The aim is to establish the strain along [11-20] under uniaxial stress for which the minimum direct gap of SrIn2As2 (P6_3/mmc) lies within 0.01 eV of 0.29 eV. To this end, runs at several settings were made with HSE06 in VASP 6.6.1. Structural relaxation preceded these calculations and was carried out with r2SCAN. Calculations can be performed only at the following settings: -3.6, -2.4, -1.2 and 0 %.

A first calculation at -2.4 % yields 0.37 eV. The value exceeds the target. One run alone does not indicate the direction of change, so a further run follows at -3.6 %, giving 0.45 eV.

On a linear estimate from the preceding two runs, the target should be met near -1.2 %. The next run is at -1.2 %, the nearest setting available, and gives 0.29 eV. The result is thus close enough to the target, and the search is complete after three runs.